For Hf2SnPbO6 (P4/mmm), the lattice parameter a should reach 4.091 Å, within 0.005 Å. The task is to find the pressure at which this happens. Each run is a PET-OMAD-S calculation in UPET 0.3.1. We were limited to runs at 0, 3, 6 and 9 GPa.

The first run, at 0 GPa, gives 4.102 Å. So far the result is too high. Since pressure usually shortens the lattice parameters, the next setting should be 3 GPa. The run with 3 GPa gives 4.079 Å. The target of 4.091 Å cannot be met with the available settings. It lies between the results of the neighbours 0 GPa and 3 GPa. Both results are outside the tolerance. The nearest is 0 GPa, at 4.102 Å. The target would be reached at about 1.4 GPa on a straight line between them.